# Tuning the band gap of Sn (diamond) by thickness of a hydrogen-capped film with (110) faces

Using VASP 6.6.1 with PBEsol, I determine at which thickness of a hydrogen-capped film with (110) faces the band gap of Sn (diamond) is 1.3 eV, to within 0.1 eV. The set of settings I can compute is fixed to 4.6, 6.9, 9.3 and 11.6 Å, and no other setting can be checked.

Run 1 is at 6.9 Å. It gives 0.8 eV. The result falls short of the target. To see which way to move, I make a second run at 11.6 Å, which gives 0.3 eV. The last step went the wrong way, so I go to 4.6 Å, on the other side. It gives 1.3 eV. This is within the tolerance, so I stop here.

Below, the runs described in this protocol are given in the order in which I made them.

```
thickness (Å),band gap (eV)
6.9,0.8
11.6,0.3
4.6,1.3
```